**Finding the strain along [1-100] under uniaxial stress that brings BiSbTe3 (R3m) to a chosen volume per atom**

To find where the volume per atom of BiSbTe3 (R3m) comes to 32.991 Å³, within 0.010 Å³, we vary the strain along [1-100] under uniaxial stress and calculate each setting with PET-OMat-S+D3(BJ) in UPET 0.3.1. We can compute the crystal only at 0, +0.75, +1.5 and +2.25 %.

The search opens at 0 % with a result of 32.886 Å³. So far the result is too low, and physics points the way: stretching a crystal usually gives it more volume. The search therefore tries +0.75 % and obtains 32.958 Å³. The direction is right, the distance not yet. At +1.5 %, the value is 33.019 Å³. Between +0.75 % and +1.5 %, which are adjacent settings, the result passes through 32.991 Å³ somewhere, but neither setting lands close enough. +1.5 % gets nearest, at 33.019 Å³. A straight-line estimate places the crossing at about +1.16 %.

Every run mentioned so far appears in the table below, listed in the order it took place.

| strain (%) | volume per atom (Å³) |
|---|---|
| 0 | 32.886 |
| 0.75 | 32.958 |
| 1.5 | 33.019 |